**Finding the thickness of a hydrogen-capped film with (100) faces that gives Si3Ge (Fmm2) a target electron affinity**

We look for the thickness of a hydrogen-capped film with (100) faces at which Si3Ge (Fmm2) has an electron affinity of 3.50 eV, within 0.01 eV, and run PBEsol calculations in Quantum ESPRESSO 7.5 to find it. Runs exist only at the following settings: 5.8, 7.8, 9.7 and 11.7 Å.

We start at 9.7 Å and obtain 3.72 eV. The result exceeds the target. To learn which way to move, we add a run at 11.7 Å and get 3.78 eV. Since the result moves away from the target, the next run goes to 7.8 Å, on the other side. It gives 3.58 eV. The direction is right but the step is too small. A run further on, at 5.8 Å, gives 3.50 eV. This value falls within the tolerance of the target, so the search ends here after four runs.